Using Quantum ESPRESSO 7.5 with PBEsol, we search for the biaxial strain in the (001) plane at which the band gap of SrTiO3 (cubic perovskite) equals 1.763 eV, allowing 0.007 eV. Runs can be performed at 0, +1, +2 and +3 %, but not at any intermediate setting.

Starting at +3 %, we obtain 1.720 eV. Our first choice was an extreme setting, and its result was too low. All remaining candidates therefore lie on one side, and +2 % comes next, with a result of 1.763 eV. The result falls within the tolerance, and no further runs are needed.